The search is for a crystal among 13 crystals that contain carbon whose elastic constant C33 is 382.0 GPa, within 10.0 GPa. Candidates are calculated one at a time with PET-MAD-S 1.6 in UPET. Previous calculations provide the formation energy for all candidates.

| candidate | formation energy (eV/atom) |
|---|---|
| GePbC2 (P3m1) | 1.0599 |
| ZrHfW2C2 (P3m1) | −0.4508 |
| Ti3MoC4 (I4/mmm) | −0.8354 |
| ZrSi2C3 (P3m1) | −0.1139 |
| TiNbCN (P3m1) | −0.9140 |
| TaSiC2 (P-4m2) | −0.0069 |
| WMoC (I-4m2) | −0.0153 |
| Ti2MoCN2 (P3m1) | −1.2517 |
| SiPbC2 (I-42d) | 0.6330 |
| Zr2V2C3N (R-3m) | −0.8694 |
| Hf2WCN2 (P3m1) | −1.0088 |
| HfNbC2 (P-6m2) | −0.7887 |
| TaNbRuC (P-6m2) | −0.4782 |

Among crystals that contain carbon, a higher formation energy has mostly gone together with a lower elastic constant C33 in earlier results, and the choice of candidates follows this trend.

The first candidate is TaNbRuC, whose elastic constant C33 comes out as 450.2 GPa. The result is too high. The next candidate therefore has a higher formation energy: ZrSi2C3, at −0.1139 eV/atom, which gives 388.7 GPa. It is thus the crystal that was looked for.